Crystals that contain gallium: selection by volume per atom

Which of 13 crystals that contain gallium has a volume per atom of 8.8 Å³, within 0.8 Å³? The volume per atom is calculated with r2SCAN in VASP 6.6.1, one candidate at a time.

The table below gives the known mean atomic mass of every candidate.

<table>
<tr><th>candidate</th><th>structure</th><th>mean atomic mass (u)</th></tr>
<tr><td>AlGa2As3</td><td>Cmc2_1</td><td>65.20</td></tr>
<tr><td>Ga3InTl4Se8</td><td>P-42m</td><td>110.83</td></tr>
<tr><td>Sc2AlGa4InAs8</td><td>Pm</td><td>69.37</td></tr>
<tr><td>Al3Ga2InP6</td><td>P31m</td><td>43.42</td></tr>
<tr><td>YGa2N3</td><td>C2/c</td><td>45.06</td></tr>
<tr><td>Ga2CuPS2</td><td>I-4m2</td><td>49.68</td></tr>
<tr><td>Al5GaN6</td><td>P4/mmm</td><td>24.06</td></tr>
<tr><td>Ga2In2Te3Se</td><td>Fmm2</td><td>103.86</td></tr>
<tr><td>GaTlSb2</td><td>P-4m2</td><td>129.41</td></tr>
<tr><td>Y6ScGaN8</td><td>P2/m</td><td>47.51</td></tr>
<tr><td>GaB5As6</td><td>Pmm2</td><td>47.78</td></tr>
<tr><td>Ga3SbAs2</td><td>Imm2</td><td>80.13</td></tr>
<tr><td>GaIn2As3</td><td>P3m1</td><td>87.35</td></tr>
</table>

Earlier results for crystals that contain gallium show that those with a higher mean atomic mass mostly have a larger volume per atom. This guides the choice of candidates.

The first candidate is Ga2In2Te3Se, whose volume per atom comes out as 30.2 Å³.

The value lies above the target. The next candidate has a lower mean atomic mass: Al5GaN6, at 24.06 u, which gives 8.4 Å³.

The crystal therefore meets the requirement, and the search stops after two runs.